Finding the biaxial strain in the (010) plane that gives Fe2Ni3Pd2Ru (Pmm2) the wanted in-plane stress

Question: at which biaxial strain in the (010) plane does Fe2Ni3Pd2Ru (Pmm2) reach an in-plane stress of 3.47 GPa, to within 0.40 GPa? The answer comes from PBE calculations run in VASP 6.6.1. We only have calculations at -1.5, -0.75, +0.75 and +1.5 %, so those are the settings to choose from.

A first calculation at +0.75 % comes out at 1.83 GPa.

So far the result is too low. We know that more stretching needs more tensile stress, so the search moves to +1.5 %. That run gives 3.49 GPa.

That is within the tolerance, so the search stops here.